At which thickness of a film with (11-20) faces does the band gap of MgCdSeS (P3m1) come to 2.10 eV, within 0.04 eV? We answer this with PBEsol calculations in the unnamed plane-wave code. The settings we can compute are limited to 4.2, 8.3, 12.5 and 16.7 Å.

At 8.3 Å, the first run gives 2.30 eV. That is too high, and one run does not tell us which way to go, so we try a second run at 12.5 Å. It gives 2.10 eV. That falls within the tolerance, which finishes the search after two runs.